## Finding the strain along [0001] under uniaxial stress that gives Ga2BiP (R3m) a chosen volume per atom

The task is to find the strain along [0001] under uniaxial stress at which Ga2BiP (R3m) has a volume per atom of 26.04 Å³, to within 0.01 Å³. The calculations use SevenNet-l3i5 in SevenNet 0.13.0. Only the following settings are available for runs: -3, -2, -1 and 0 %.

A first calculation at 0 % yields 26.22 Å³.

At this stage the value is too high. Physics helps with the next step: stretching a crystal usually gives it more volume. We therefore choose -2 %, which gives 26.04 Å³.

Since this is within the tolerance, the search is finished after two runs.